Task: find which of 13 crystals that contain magnesium has a band gap of 1.19 eV, within 0.06 eV. Band gap calculated one candidate at a time with PBE in GPAW. Relaxation was done separately, with r2SCAN.

Listed below: candidates and mean atomic mass (known beforehand).

| candidate | mean atomic mass (u) |
|---|---|
| MgCd2HgS4 (P3m1) | 72 |
| MgZn2Se3 (Imm2) | 65 |
| MgHfCdGeO6 (R3) | 48 |
| MgHg3 (Cu3Au type) | 157 |
| MgCd2Te3 (Cmc2_1) | 105 |
| MgZn3O4 (I-42m) | 36 |
| Mg2Zn3HgS6 (P3m1) | 53 |
| Mg2ZnCdSe4 (C2/m) | 68 |
| MgCd2SnS4 (P3m1) | 62 |
| Mg3Zn3Se5S (Cm) | 58 |
| MgCdSeS (P3m1) | 62 |
| Mg3ZnCd2Te6 (P31m) | 94 |
| MgHgTeSe (R3m) | 108 |

Guide for the search: in earlier results for crystals that contain magnesium, band gap mostly falls as mean atomic mass rises, a higher mean atomic mass going with a smaller band gap.

1. Start with MgZn2Se3: 1.71 eV.
2. Too high, so the search moves to a higher mean atomic mass. Mg3ZnCd2Te6, with 94 u, gives 1.34 eV.
3. Linear estimate puts the mean atomic mass at about 106 u, so MgCd2Te3 (105 u) is next. It gives 1.21 eV.

This crystal fits. No further candidates checked.